# Tuning the strain normal to the plane of Cu3AsS4 (Pmn2_1) by biaxial strain in the (001) plane

Using PBE in VASP 6.6.1, I searched for the biaxial strain in the (001) plane at which Cu3AsS4 (Pmn2_1) has a strain normal to the plane of -0.43 %, within 0.05 %. The answer has to come from runs at -1, -0.5, +0.5 and +1 %, as I cannot run at any other setting.

The first run, at +1 %, gives -0.53 %.

The current value is too low. From physics, a crystal that is stretched in a plane usually gets thinner across it. The next setting is therefore +0.5 %, and there the value is -0.27 %.

I stopped without a setting that matches. The target, -0.43 %, falls between the results at +0.5 % and +1 %, which are adjacent, and neither is close enough. The nearest result belongs to +1 % and is -0.53 %. Joining the two results by a straight line, I estimate that -0.43 % would be reached at about +0.81 %.